This study addressed the pressure required for a minimum direct gap of 2.125 eV in BaSe (rock salt), within 0.010 eV. The minimum direct gap was calculated with PW91 using ABINIT. Only the settings 0, 1, 2 and 4 GPa were available for the calculations.

We started at 0 GPa and obtained 2.230 eV.

An extreme setting was used first, and its result was too high. This left settings on one side only. Of these, 2 GPa was calculated next, with a result of 2.129 eV.

This met the target of 2.125 eV within the tolerance, completing the search after two runs.